Searching crystals that contain magnesium for a chosen density

Which of 10 crystals that contain magnesium had a density of 4.17 g/cm³, within 0.20 g/cm³? The density was calculated for one candidate at a time with SevenNet-0 in SevenNet.

The known mean atomic mass of the candidates is shown in the following table.

| candidate | mean atomic mass (u) |
|---|---|
| Mg3MnNi8Sn4 (Pm-3m) | 67.01 |
| RbNaMg2F6 (P4/mmm) | 27.11 |
| MgAl4CuO8 (F-43m) | 23.13 |
| MgCuO2 (P-6m2) | 29.96 |
| MgTiO3 (I4/mcm) | 24.03 |
| Mg4SiGeO8 (I-4) | 23.28 |
| Mg2CdAu (Heusler) | 89.50 |
| MgSnN2 (P-6m2) | 42.76 |
| Mg2ZnNiF8 (P-1) | 27.06 |
| Mg3As2O8 (P2_1/c) | 26.98 |

This rule held for crystals that contain magnesium in earlier results: those with a higher mean atomic mass mostly had a higher density. It shaped the order of the search. The search began with RbNaMg2F6, which gave 3.40 g/cm³. The value was too low, pointing to a higher mean atomic mass. The next candidate, MgSnN2 with 42.76 u, gave 5.26 g/cm³. A straight line through the last two results put the target at a mean atomic mass of about 33.59 u. Of the remaining candidates, MgCuO2 came nearest, with 29.96 u, and it gave 4.41 g/cm³. Here the trail went cold. The wanted crystal, going by the results and the rule that had shaped the search, needed a mean atomic mass between 27.11 u and 29.96 u. Every candidate still waiting to be tried fell outside those bounds. Of all the crystals computed, MgCuO2's value of 4.41 g/cm³ had been the closest.